# Tuning the density of Sb2Te2Se (R-3m) by biaxial strain in the (0001) plane

At which biaxial strain in the (0001) plane does Sb2Te2Se (R-3m) have a density of 6.290 g/cm³, within 0.008 g/cm³? We answer this question with PBE+D3(BJ) calculations in the unnamed plane-wave code. The calculations are possible at 0, +1, +2 and +3 % and at no other setting.

The search starts at 0 %, where the result is 6.457 g/cm³. So far the result is too high. We know that stretching a crystal usually lowers its density. This points to +1 %, which yields 6.396 g/cm³. A straight line through the last two runs reaches the target at about +2.7 %. The nearest available setting is +3 %, which gives 6.290 g/cm³. This lies within the tolerance of the target, so the search ends after three runs.